The aim here is to find at which biaxial strain in the (110) plane the density of Mn3In2Re3C2 (P4mm) comes to 12.51 g/cm³, within 0.01 g/cm³. I answer this with PBEsol calculations in the unnamed code. Calculations can be carried out only at the following settings: -0.5, 0, +0.5 and +1 %.

I started the search at 0 %, which gave 12.46 g/cm³. The value obtained so far was too low. Since stretching a crystal usually lowers its density, I chose −0.5 % as the next setting, which gave 12.51 g/cm³. The result agrees with the target within the tolerance, and the search was complete after two runs.